## Re (hcp) and the pressure needed for a target density

We look for the pressure that brings the density of Re (hcp) to 21.58 g/cm³, within 0.05 g/cm³, using PBEsol calculations in the unnamed plane-wave code. Only the settings 0, 0.9, 4.5 and 9 GPa are available for calculation.

At 0.9 GPa, the calculation returns 21.30 g/cm³. So far the result is too low, and physics points the way: pressure raises the density. The search therefore tries 9 GPa and obtains 21.72 g/cm³.

A linear estimate places the target around 6.30 GPa. We take the nearest setting, 4.5 GPa, and obtain 21.49 g/cm³. Neither 4.5 GPa nor 9 GPa hits the target within the tolerance, although these neighbouring settings bracket 21.58 g/cm³. The closest result belongs to 4.5 GPa, at 21.49 g/cm³. Drawing a straight line between the two gives an estimate of about 6.26 GPa for where the target lies.

The following table collects each calculation from the text, in the sequence in which it ran.

```
pressure (GPa)	density (g/cm³)
0.9	21.30
9	21.72
4.5	21.49
```